# Required biaxial strain in its plane for a given mean nearest-neighbour distance of GeSnSe4 (single layer)

The question is at which biaxial strain in its plane the mean nearest-neighbour distance of GeSnSe4 (single layer) reaches 2.592 Å, within 0.002 Å. I answer it with PET-OMAD-S calculations in UPET. The settings open to me are -2.4, -1.2, 0, +1.2 and +2.4 %. Nothing in between can be run.

A first calculation at -2.4 % yields 2.572 Å. It is known that stretching a crystal usually moves its atoms apart. The value I have is too low, so I stepped to -1.2 % on the appropriate side and obtained 2.583 Å. From the last two runs, a linear estimate points to about -0.2 %, so I chose 0 % as the nearest available setting. It gives 2.593 Å. That meets the target within tolerance. I ended the search after three runs.